## Searching among crystals that contain tin for a given minimum direct gap

Among 11 crystals that contain tin, we look for one whose minimum direct gap comes to 2.1 eV, allowing 0.1 eV. The minimum direct gap is obtained with HSE06@PBE in GPAW 26.7.0, candidate by candidate. For the structures themselves, a prior relaxation with LDA was used. Each candidate's mean atomic mass is known beforehand and appears in the table below.

```
candidate         structure  mean atomic mass (u)
SnO2                 rutile                  50.2
NaSnP                P6_3mc                  57.6
SiGeSnO6                 P2                  35.0
CaCdSn2O4                Pm                  56.7
SnSiO4                 Cmmm                  35.1
Zr2SnPbO6              Pmm2                  60.4
SiSn3C4               P-43m                  54.0
ZnSnO3                 C2/m                  46.4
HfSnO4                 Cmmm                  60.2
Si3SnO8                 R3m                  27.6
ZrSnO3     cubic perovskite                  51.6
```

For crystals that contain tin, earlier results link a higher mean atomic mass to a smaller minimum direct gap in most cases. The choice of the next candidate follows this rule.

Calculated first, ZrSnO3 has a minimum direct gap of 2.7 eV. With the last value too high, CaCdSn2O4 is taken next, as its mean atomic mass (56.7 u) is higher. The calculation yields 2.1 eV. This crystal is the one sought, and the search ends after two runs.